# Searching crystals of space group Amm2 that contain boron for a wanted bulk modulus

We search 12 crystals of space group Amm2 that contain boron for a bulk modulus of 232.40 GPa, within 5.00 GPa, calculating one candidate after another with PET-OMat-S as implemented in UPET.

For reference, the following table lists the formation energy of each candidate, taken from earlier calculations.

| candidate | formation energy (eV/atom) |
|---|---|
| Ni2BC | 0.178 |
| CoNiB2 | −0.292 |
| Mn3FeCo4B4 | −0.310 |
| VWB2 | −0.649 |
| FePdB2 | −0.082 |
| FeCoB2 | −0.362 |
| Al2B2AsP3 | −0.201 |
| FePtB2 | −0.082 |
| VMoB2 | −0.694 |
| FeCoB | −0.285 |
| Fe5CoB6 | −0.369 |
| FeCuBC | 0.362 |

For crystals of space group Amm2 that contain boron, a higher formation energy has mostly gone along with a lower bulk modulus in earlier results. That trend guides which candidate to try.

We begin with Ni2BC, whose bulk modulus comes out as 214.13 GPa. The value falls short, so we move to FePtB2, with a lower formation energy of −0.082 eV/atom, and obtain 231.94 GPa. That makes it the crystal the search was after, and it ends after two runs.